At which uniaxial strain along z does the volume per atom of MgTe (zinc blende) reach 34.38 Å³, within 0.07 Å³? I answer this with PBEsol calculations in the unnamed plane-wave code. The available settings are -3, -2.5, -2, -1.5, -1, -0.5, 0, +0.5, +1, +1.5, +2, +2.5 and +3 %. I cannot run the calculation at any other value.

My first run is at 0 % and gives 33.38 Å³.

The value so far is too low. Since stretching a crystal usually gives it more volume, I moved to +2.5 %, which gave 34.21 Å³.

From the last two runs, a linear estimate gives roughly +3.01 %. I use +3 %, as close as the settings allow, and get 34.38 Å³.

The search is complete after three runs, as the result falls within the tolerance.